For Y3ScO6 (R3), the share of Y replaced by La is varied until the formation energy reaches -3.54 eV/atom within 0.01 eV/atom. Each run is a PBE calculation in VASP. No values are stored for settings other than 0, 33.3, 66.7 and 100 %.

A first calculation at 33.3 % yields -3.51 eV/atom. One run cannot show the direction, and this one came out too high. The next run, at 66.7 %, gives -3.50 eV/atom. The last step went the wrong way, so the next run is on the other side, at 0 %. It gives -3.54 eV/atom. This is within the tolerance, so the search ends here.